### Matching a desired elastic constant C11 within a set of crystals that contain germanium

This section shows how to search a set of 16 crystals that contain germanium for an elastic constant C11 of 365 GPa, within 8 GPa. The elastic constant C11 of each candidate is calculated in turn with PET-OMAD-S in UPET.

We start from earlier calculations, which provide the volume per atom of each candidate. The following table summarizes them.

```
candidate	structure	volume per atom (Å³)
Pd4SiGe	P-6	14.32
GeSn2Pb4C	P3m1	31.38
Hf2Ge2SeS	P4mm	17.63
TaWGe	P3m1	16.95
CdGeN2	R3m	13.41
GeSn4C3	P-43m	18.72
SrAuGe3	I4mm	21.22
HgGeAsN	P3m1	19.61
SrCd2Ge2	I4/mmm	23.24
Ge4SnTe2Se3	R3m	24.48
LiBe2SiGe	P4/nmm	13.89
LiTlGe	half-Heusler	22.02
SrCuAuGe2	I-4m2	19.51
Co4Si3Ge	R3	10.87
SiGe9	R3m	22.46
MgIn2GeN4	I-4	13.52
```

Earlier results for crystals that contain germanium show that those with a larger volume per atom mostly have a lower elastic constant C11. We use this trend to guide our choice. To begin with, we calculate MgIn2GeN4 and find an elastic constant C11 of 191 GPa. We are below the target, so we look for a smaller volume per atom. The choice falls on Co4Si3Ge, with 10.87 Å³, which gives 360 GPa. This is the crystal we were looking for, and the search ends here after two runs.